# The electron affinity of films that contain aluminium: a screening

This search goes through 11 films that contain aluminium to find an electron affinity of 2.7 eV, within 0.1 eV. We calculate the electron affinity with PBE in Quantum ESPRESSO for one crystal at a time.

Earlier calculations provide the following values of the band gap for the candidates.

| candidate | crystal structure | film | band gap (eV) |
|---|---|---|---|
| Al5GaAs4P2(010) | Cm | 12.0 Å | 1.062 |
| AlBN2(010) | Cm | 6.8 Å | 1.864 |
| AlN(0001) | – | 15 Å, Al at the surface | 3.232 |
| Sc2AlInN4(11-20) | P3m1 | 3.5 Å | 1.755 |
| Al4GaAsP4(010) | Cm | 7.9 Å | 1.328 |
| AlGaO3(001) | C2/m | 22.4 Å | 1.490 |
| Al2AsP(11-20) | P3m1 | 7.9 Å | 1.827 |
| LiAlO2(11-20) | R-3m | 8.5 Å | 3.526 |
| AlInSe3(10-10) | R32 | 3.9 Å | 1.317 |
| Al3Ga3Sb3As2P(10-10) | P31m | 6.3 Å | 0.410 |
| InAlN2(100) | Pna2_1 | 8.6 Å | 0.966 |

Earlier results for films that contain aluminium show that those with a larger band gap mostly have a smaller electron affinity, and this guides the choice of the next candidate.

For Al3Ga3Sb3As2P(10-10), the first candidate, the calculated electron affinity is 4.6 eV.

Too high, so we pick a crystal with a larger band gap, namely AlBN2(010) at 1.864 eV. It yields 2.7 eV.

The crystal thus fulfils the condition, and the search ends after two runs.